Which of 10 films with (110) faces has an ionisation energy of 5.042 eV, within 0.100 eV? We calculated the ionisation energy with RPBE in Quantum ESPRESSO, one candidate at a time. These calculations were performed on structures relaxed earlier with PBEsol.

The following table gives the band gap of the candidates, taken from earlier calculations.

| candidate | crystal structure | film | band gap (eV) |
|---|---|---|---|
| CdTe(110) | zinc blende | 20.6 Å | 1.2 |
| YVO4(110) | I4_1/amd | 7.5 Å | 2.8 |
| ZrHfO4(110) | I4_1/a | 7.1 Å | 3.7 |
| C(110) | diamond | 5.0 Å, H-capped | 2.2 |
| ScCoTe(110) | half-Heusler | 8.4 Å | 0.2 |
| CsF(110) | rock salt | 4.3 Å | 4.2 |
| CdSe(110) | zinc blende | 17.2 Å | 1.2 |
| TiO2(110) | I4_1/amd | 9.3 Å | 2.3 |
| NaBS2(110) | P2_1/c | 8.5 Å | 2.1 |
| ZnS(110) | zinc blende | 17.1 Å | 2.5 |

Among films with (110) faces, a larger band gap has mostly been found together with a higher ionisation energy in earlier results, and the selection of candidates was guided accordingly.

For ZnS(110), the first candidate, the calculation yields 5.961 eV.

To lower the result, we selected a crystal with a smaller band gap: CdTe(110), at 1.2 eV. Its calculation yields 5.133 eV.

The target is met by CdTe(110), which gives 5.133 eV.